This report covers a search among 11 crystals that contain cadmium for a Debye temperature of 162.9 K within 5.0 K. Each candidate is calculated separately with vdW-DF-cx in SIESTA. For each candidate, the mean nearest-neighbour distance from earlier calculations is as follows.

```json
[
  {"candidate": "Cd6Mo", "structure": "Fm-3m", "mean nearest-neighbour distance (Å)": 2.963},
  {"candidate": "AlCdSbSe", "structure": "R3m", "mean nearest-neighbour distance (Å)": 2.571},
  {"candidate": "MgCdGe2P4", "structure": "I-4", "mean nearest-neighbour distance (Å)": 2.416},
  {"candidate": "CsCdSb", "structure": "P4/nmm", "mean nearest-neighbour distance (Å)": 3.239},
  {"candidate": "CdS", "structure": "P6_3mc", "mean nearest-neighbour distance (Å)": 2.525},
  {"candidate": "In2CdSiAs4", "structure": "I-42m", "mean nearest-neighbour distance (Å)": 2.496},
  {"candidate": "CdTe", "structure": "zinc blende", "mean nearest-neighbour distance (Å)": 2.812},
  {"candidate": "In2CdSe4", "structure": "I-4", "mean nearest-neighbour distance (Å)": 2.634},
  {"candidate": "CdTe", "structure": "rock salt", "mean nearest-neighbour distance (Å)": 3.022},
  {"candidate": "In2CdTe4", "structure": "I-4", "mean nearest-neighbour distance (Å)": 2.831},
  {"candidate": "Cd4Te3Se", "structure": "P-43m", "mean nearest-neighbour distance (Å)": 2.716}
]
```

For crystals that contain cadmium, earlier results link a larger mean nearest-neighbour distance to a mostly lower Debye temperature. The next candidate is chosen on that basis. The search begins with MgCdGe2P4, for which the result is 339.0 K. Since the result is above target, CsCdSb is chosen for its larger mean nearest-neighbour distance of 3.239 Å. It gives 141.3 K. This is too low, so a crystal with a smaller mean nearest-neighbour distance is next: CdTe (rock salt), with 3.022 Å. It gives 205.8 K. Result of three runs: the target of 162.9 K was not reached. According to the data collected and the rule used to choose candidates, the wanted crystal should have its mean nearest-neighbour distance between 3.022 Å and 3.239 Å. No untried candidate lies in that interval. The nearest value was 141.3 K, for CsCdSb.